Goal: a bulk modulus of 199.3 GPa, to within 6.0 GPa. The candidates are 13 crystals that contain aluminium. PBEsol calculations in the unnamed code are run for one at a time.

Each candidate has a known volume per atom. These values come from earlier calculations and are listed below.

| candidate | structure | volume per atom (Å³) |
|---|---|---|
| Al4GaSb5 | R3m | 29.056 |
| Al2CoRu | Heusler | 12.271 |
| Al10WMo | P312 | 15.146 |
| AlGa2AsP2 | P3m1 | 21.034 |
| Al3In3SbAs4P | Cm | 25.844 |
| Sr3Al2O6 | I4/mmm | 12.752 |
| BaTaAlPbO6 | F-43m | 12.249 |
| Ba2AlSbO6 | P4/mmm | 12.735 |
| Al4SiSnO10 | Amm2 | 10.149 |
| AlIn4P5 | R3m | 24.348 |
| AlN | rock salt | 8.274 |
| TaAlO4 | C2/m | 11.775 |
| AlGa2AsN2 | P3m1 | 14.127 |

Earlier results for crystals that contain aluminium show a trend. Those with a larger volume per atom mostly have a lower bulk modulus. This guides the choice.

1. Candidate one is TaAlO4. Its calculated bulk modulus is 193.2 GPa.
2. That is too low. So a crystal with a smaller volume per atom comes next: Al4SiSnO10, whose volume per atom is 10.149 Å³. It gives 197.2 GPa.

The result matches 199.3 GPa within the tolerance. The search among the crystals stops here.